For TaNbC2 (P-6m2), the volume per atom is to be brought to 13.56 Å³, within 0.03 Å³, by varying the biaxial strain in the (0001) plane. Calculations with PBE in the unnamed plane-wave code supply the values. Calculations are available only at -0.8, 0, +0.8 and +1.6 %.

Run one is made at 0 % and gives 13.20 Å³.

It is established that stretching a crystal usually gives it more volume. With the value so far too low, the search continues at +0.8 %. The result is 13.38 Å³.

A linear estimate from the last two results puts the target near +1.60 %. The closest setting available, +1.6 %, gives 13.56 Å³.

With the target at 13.56 Å³, the result falls within the tolerance. The search therefore stops.